Our question is simple to state: what thickness of a film with (311) faces brings the electron affinity of CaF2 (fluorite) to 1.120 eV, to within 0.006 eV? Calculations with HISS in the unnamed plane-wave code will tell us. The geometry of each crystal comes from an earlier relaxation with HSE06, a separate method. Runs are available at 6.5, 11.4, 16.3 and 21.2 Å and at no other settings.

To begin, we try 21.2 Å. The result is 1.101 eV. The value from the first run, made at the end of the range, is too low. The remaining settings all lie on one side, so 11.4 Å comes next. It yields 1.117 eV. That result is close enough to 1.120 eV, and we can stop.